This part of the data set looks for a crystal among 9 crystals of space group P4/mmm that contain tellurium whose density is 6.205 g/cm³, to within 0.070 g/cm³. Candidates are calculated one after the other with MACE-MPA-0 in MACE 0.3.16.

Each candidate's mean atomic mass was already known, and these values are collected below.

```
candidate	mean atomic mass (u)
Ca2TeSe	71.68
TeSe3	91.13
SnPb3Te4	156.34
Pb4Te3Se	161.32
Sn4Te3Se	117.08
Ge4Te3Se	94.04
Pb4Te2SeS	149.38
Ge2SnTe3	107.80
Cd2Sn2Te3Se	115.50
```

Earlier results for crystals of space group P4/mmm that contain tellurium show that those with a higher mean atomic mass mostly have a higher density, and this guided the choice of candidates.

1. A first calculation, for Ge4Te3Se, returns 6.013 g/cm³.
2. Being below the target, this calls for a higher mean atomic mass. The next candidate is therefore Cd2Sn2Te3Se, whose mean atomic mass of 115.50 u leads to 6.514 g/cm³.
3. The last two results, joined by a straight line, point to a mean atomic mass of about 102.26 u. Since Ge2SnTe3 comes nearest among those left, with 107.80 u, it is calculated next and gives 6.178 g/cm³.

This crystal is therefore the one the search was looking for, found after three runs.